### Finding a crystal with a given elastic constant C44 among crystals of space group P6/mmm that contain boron

Among 13 crystals of space group P6/mmm that contain boron, we looked for an elastic constant C44 of 122.6 GPa, within 7.0 GPa. The elastic constant C44 was computed with PET-OMat-S in UPET 0.3.1 for one candidate at a time. Earlier calculations provide the formation energy for all candidates. The table lists them.

```
candidate    formation energy (eV/atom)
La2Pt3Ru3B4                      −0.507
FeB2                             −0.081
Mg2CrB6                          −0.190
Mg2WB6                           −0.179
TaB2                             −0.643
NbB2                             −0.689
Mg2ReB6                          −0.078
ZrCr3B2                          −0.292
ZrB2                             −0.995
YPd4B                            −0.630
TiB2                             −1.041
YB2                              −0.575
CeYCo6B4                         −0.489
```

Earlier results for crystals of space group P6/mmm that contain boron show that those with a higher formation energy mostly have a lower elastic constant C44. We used this to guide the choice.

1. The first calculation, for FeB2, gives 66.1 GPa.
2. The value is too low. The next candidate, ZrCr3B2, has a lower formation energy of −0.292 eV/atom and gives 127.4 GPa.

This crystal meets the target of 122.6 GPa, and the search ends.